Screening crystals that contain gallium for a target longitudinal speed of sound

The task is to find a crystal with a longitudinal speed of sound of 4.898 km/s among 14 crystals that contain gallium. A result within 0.040 km/s counts. We run GFN1-xTB in tblite 0.8.0, one candidate at a time.

The mean atomic mass needs no new calculation. Here are the known values for all candidates.

```
candidate    structure  mean atomic mass (u)
Ga2InP3           Imm2                    58
Al3GaAs3P          R3m                    51
GaAl3As4          Pmm2                    56
Al3Ga3As5N        Pmm2                    57
AlGaIn2P4         P3m1                    56
Ga3As2P           P3m1                    65
Al4GaP5            I-4                    33
Al2GaBAs4        P-42m                    54
AlGa2As2P         P3m1                    58
Al3Ga3AsP5        Pmm2                    43
Al3Ga2As4P         R3m                    55
Al6GaAs6P           Cm                    51
Al3GaIn6P10         C2                    57
Al5GaAs3P3        P31m                    44
```

For crystals that contain gallium, past results show a trend. When the mean atomic mass is higher, the longitudinal speed of sound is mostly lower. We let this guide the search.

Candidate one is Al6GaAs6P, with a result of 5.227 km/s. Above the target, so the next candidate should have a higher mean atomic mass. GaAl3As4, at 56 u, gives 4.931 km/s. We have found the crystal we were looking for. The search is over.